Steering the band gap of CsO (Immm) with the share of Cs replaced by Rb

At what share of Cs replaced by Rb does the band gap of CsO (Immm) reach 1.712 eV, within 0.003 eV? Calculations with PBEsol in VASP 6.6.1 answer the question. Runs were possible at a fixed set of values, namely 0, 25, 50, 75 and 100 %.

We start at 100 %. The result is 1.828 eV. The first run sat at one end of the range of settings, and its result came out too high. That leaves settings on one side only. The next run, at 50 %, gives 1.732 eV. The step helped, but it fell short. We go further, to 0 %. There the value is 1.713 eV. At 0 %, the result is 1.713 eV. That meets the target of 1.712 eV. The search took three runs.

The runs are gathered in the table that follows. Their order matches the order in which they were made.

```
share replaced (%)  band gap (eV)
100                         1.828
50                          1.732
0                           1.713
```